For Mg2PN3 (Cmc2_1), the share of Mg replaced by Sb giving a lattice parameter c of 4.7089 Å, within 0.0100 Å, is located through PBEsol calculations in the unnamed code. Calculations can be set up at 0, 6.25, 12.5 and 25 % and at no other settings.

The search begins at 25 %, with a result of 4.9654 Å. The first run already used a setting at the end of the range, and its value came out too high. That leaves only the settings on one side of it, so the next run uses 12.5 %. It gives 4.8370 Å. A linear estimate from the last two runs puts the target at about 0.0 %. The run at 0 %, the closest setting, gives 4.7129 Å. The result lies within the tolerance, and no further runs are needed.